The task is to find the thickness of a film with (10-10) faces that gives CuSn (NiAs type) a density of states near the Fermi level of 0.522 states/eV per atom within 0.004 states/eV per atom. Each run is an LDA calculation in CP2K. Before these calculations, the structures had been relaxed with PBEsol. We can run the calculations at 3.6, 7.1, 10.7 and 14.3 Å and at no other setting.

A first calculation at 7.1 Å returns 0.509 states/eV per atom. The result lies below the target, so a second point is needed to find the direction. At 10.7 Å the value is 0.484 states/eV per atom. This step took the value away from the target, so the next setting is 3.6 Å, in the other direction. It gives 0.519 states/eV per atom. This is close enough to 0.522 states/eV per atom, and the search ends after three runs.